Our aim was to identify, among 10 films with (010) faces that contain silicon, a crystal with a surface energy of 1.81 J/m² to within 0.05 J/m². Each candidate's surface energy was calculated in turn with PBEsol in GPAW. The mean nearest-neighbour distance of each candidate is known from earlier calculations and is listed in the table below.

<table>
<tr><th>candidate</th><th>crystal structure</th><th>film</th><th>mean nearest-neighbour distance (Å)</th></tr>
<tr><td>Y2Si2O7(010)</td><td>P2_1/c</td><td>5.4 Å</td><td>1.74</td></tr>
<tr><td>TiVSi4(010)</td><td>Amm2</td><td>3.5 Å</td><td>2.45</td></tr>
<tr><td>NiPdSi2(010)</td><td>P2_1/m</td><td>10.2 Å</td><td>2.29</td></tr>
<tr><td>W3Si5Ge(010)</td><td>Fmm2</td><td>13.7 Å</td><td>2.54</td></tr>
<tr><td>Sc2Pt3Si2(010)</td><td>Pbam</td><td>13.0 Å</td><td>2.53</td></tr>
<tr><td>CoPtSiGe(010)</td><td>Pmc2_1</td><td>6.0 Å</td><td>2.30</td></tr>
<tr><td>TiSiO4(010)</td><td>Cmmm</td><td>9.4 Å</td><td>1.83</td></tr>
<tr><td>HfTiSi2(010)</td><td>P2_1/m</td><td>7.4 Å</td><td>2.49</td></tr>
<tr><td>SiGeP2(010)</td><td>Cm</td><td>5.2 Å</td><td>2.31</td></tr>
<tr><td>Si2GeSnC2(010)</td><td>Cm</td><td>6.9 Å</td><td>1.97</td></tr>
</table>

Within films with (010) faces that contain silicon, earlier results show the mean nearest-neighbour distance and the surface energy rising together for the most part, with a larger mean nearest-neighbour distance mostly meaning a higher surface energy, and this informed the order of the search.

The search opened with TiVSi4(010), which gave 2.28 J/m². With the value above the target, we moved to NiPdSi2(010), whose mean nearest-neighbour distance of 2.29 Å is smaller, and found 1.82 J/m². The search therefore stopped with this crystal as the one being looked for.